## Search among crystals of space group I-42m that contain arsenic for a specified estimated Vickers hardness

Among 13 crystals of space group I-42m that contain arsenic, a crystal with an estimated Vickers hardness of 4.6 GPa ± 0.1 GPa is sought. Candidates are calculated one after another using UPET 0.3.1 at the PET-OMAD-S level. Earlier calculations provide the formation energy for every candidate, as shown below.

| candidate | formation energy (eV/atom) |
|---|---|
| Al4As3P | −0.46 |
| Al4SbAs3 | −0.34 |
| Al4AsP3 | −0.53 |
| In4SbAs2P | −0.16 |
| In4SbAs3 | −0.16 |
| Ga4SbAs3 | −0.25 |
| Al4Sb3As | −0.19 |
| Ga4SbAs2P | −0.27 |
| Ga4SbAsP2 | −0.27 |
| Al4SbAs2P | −0.37 |
| In4AsP3 | −0.20 |
| In4As3P | −0.20 |
| Al4SbAsP2 | −0.39 |

Earlier results for crystals of space group I-42m that contain arsenic show that those with a higher formation energy mostly have a lower estimated Vickers hardness. This is used to guide the choice of candidates. Starting with Al4SbAsP2, a value of 5.5 GPa was obtained. To bring the value down, the search moved to a higher formation energy: Ga4SbAs2P, with −0.27 eV/atom, gave 5.8 GPa. Contrary to expectation, Ga4SbAs2P gave a result further from the target, so the formation energy cannot serve as the sole guide. Further candidates are considered. As the last result is too high, In4SbAs2P, with a higher formation energy (−0.16 eV/atom), was calculated next and gave 3.8 GPa. Being below the target, the result points to a lower formation energy. For In4AsP3 (formation energy −0.20 eV/atom), the calculation gave 4.5 GPa. This crystal reproduces 4.6 GPa within the tolerance and is therefore the one that was looked for.